Aim: find which of 13 crystals that contain bismuth reaches a band gap of 1.84 eV, give or take 0.10 eV. Method SCAN, program VASP, one crystal at a time. The volume per atom of every candidate is known from earlier calculations. I list them here.

| candidate | volume per atom (Å³) |
|---|---|
| AlBiO3 (I4/mcm) | 10.6 |
| YbMg2BiSb (P3m1) | 28.4 |
| LuIn2Bi2As (P-6m2) | 36.0 |
| TaPb2BiO6 (C2/m) | 14.9 |
| B2BiAs (P-4m2) | 16.9 |
| Sc2AlBiO6 (R3) | 11.5 |
| Sr2TaBiO6 (C2/m) | 14.7 |
| BaTa2Bi2O9 (I4/mmm) | 13.6 |
| In2Bi (antifluorite) | 34.0 |
| BiO2 (fluorite) | 13.5 |
| LaBi (rock salt) | 36.3 |
| YRuBi (half-Heusler) | 24.0 |
| VBiSe4 (Cm) | 25.3 |

My choice follows earlier results for crystals that contain bismuth, in which a larger volume per atom mostly came with a smaller band gap.

First candidate: VBiSe4. Its band gap comes out as 0.00 eV. Below target, so I go to AlBiO3, with a smaller volume per atom of 10.6 Å³, and get 1.86 eV. That is the one. I stop here.